Which biaxial strain in the (001) plane gives Ni5Au2 (C2/m) a volume per atom of 12.890 Å³, within 0.020 Å³? To find out, we calculate the volume per atom with PBE in VASP at several settings. Only the settings -3, -2, -1 and 0 % are open to calculation, and no values in between can be tried.

We begin at 0 % and obtain 12.928 Å³. So far the value is too high. Physics gives a clear hint here: stretching a crystal usually gives it more volume. Following that hint, we move to -1 % and obtain 12.830 Å³. No available setting meets the tolerance. The neighbours -1 % and 0 % bracket 12.890 Å³, yet both miss it by too much. The best we can offer is 0 %, which gives 12.928 Å³. Interpolating linearly between them puts the target at roughly -0.4 %.